Finding a target maximum zone-centre phonon frequency without LO shift among crystals of space group P3m1

Among 11 crystals of space group P3m1, we look for a maximum zone-centre phonon frequency without LO shift of 196.8 cm⁻¹, to within 20.0 cm⁻¹, running PBE in VASP for one candidate after another.

The mean nearest-neighbour distance of each candidate is known from earlier calculations, as listed below.

```json
[
  {"candidate": "Pb2SbBr", "mean nearest-neighbour distance (Å)": 3.128},
  {"candidate": "MnHgS2", "mean nearest-neighbour distance (Å)": 2.458},
  {"candidate": "ZnGeN2", "mean nearest-neighbour distance (Å)": 1.894},
  {"candidate": "Hg4SeS3", "mean nearest-neighbour distance (Å)": 2.611},
  {"candidate": "Cd4SeS3", "mean nearest-neighbour distance (Å)": 2.582},
  {"candidate": "ZnSiN2", "mean nearest-neighbour distance (Å)": 1.792},
  {"candidate": "YAl2InN4", "mean nearest-neighbour distance (Å)": 1.981},
  {"candidate": "In3CoCu", "mean nearest-neighbour distance (Å)": 2.658},
  {"candidate": "Cd2Hg2SeS3", "mean nearest-neighbour distance (Å)": 2.597},
  {"candidate": "Mg2PBr", "mean nearest-neighbour distance (Å)": 2.585},
  {"candidate": "ZnSnN2", "mean nearest-neighbour distance (Å)": 2.067}
]
```

Earlier results for crystals of space group P3m1 show that those with a larger mean nearest-neighbour distance mostly have a lower maximum zone-centre phonon frequency without LO shift. This guides the choice. The first candidate is MnHgS2, and its maximum zone-centre phonon frequency without LO shift comes out as 282.1 cm⁻¹. Since the result exceeds the target, Cd4SeS3 follows, with a larger mean nearest-neighbour distance of 2.582 Å, and yields 278.6 cm⁻¹. With the value too high, In3CoCu is tried next for its larger mean nearest-neighbour distance of 2.658 Å. Result: 194.1 cm⁻¹. This crystal is the one sought, matching 196.8 cm⁻¹. The search ends after three runs.